# Tuning the minimum optical phonon frequency of ZnH6C2 (P2_1/c) by pressure

We search for the pressure at which the minimum optical phonon frequency of ZnH6C2 (P2_1/c) reaches 75.98 cm⁻¹ within 3.00 cm⁻¹, computing each run with rVV10 in the unnamed code. Runs are possible only at 0, 2, 4 and 8 GPa, and the search therefore stays within this set.

At 0 GPa, the first calculation yields 23.21 cm⁻¹. The value from the first run is too low. That run used an extreme setting, so the search moves to the one side left open and tries 2 GPa. The result is 66.97 cm⁻¹. Since the last step helps but does not reach the target, we move on to 4 GPa and find 73.96 cm⁻¹. With this result inside the tolerance around the target of 75.98 cm⁻¹, the search concludes after three runs.